**The Fermi velocity of crystals that contain indium: a targeted search**

The question is which of 8 crystals that contain indium has a Fermi velocity of 5.05 ×10⁵ m/s, within 0.20 ×10⁵ m/s. We calculate the Fermi velocity for one candidate at a time, with AM05 in ABINIT 10.8.3. The calculations used structures that had first been relaxed with PBEsol. For every candidate, the mean atomic mass is known beforehand. It is given in the following table.

```
candidate  structure  mean atomic mass (u)
InPd3         I4/mmm                108.52
Li2InPd        F-43m                 58.78
InSb            Immm                118.29
TaInS2         P-6m2                 89.97
InAuO         P4/mmm                109.26
NaInO         P4/mmm                 51.27
InBi            Immm                161.90
InAgO         P4/mmm                 79.56
```

Previous results for crystals that contain indium suggest a rule we can use here: a higher mean atomic mass mostly comes with a higher Fermi velocity. We pick candidates accordingly. For InAuO, the first candidate, the Fermi velocity is 6.35 ×10⁵ m/s. That is too high, so a crystal with a lower mean atomic mass is next: TaInS2, with a mean atomic mass of 89.97 u. It gives 5.09 ×10⁵ m/s. The search is complete: this is the crystal we were after, found after two runs.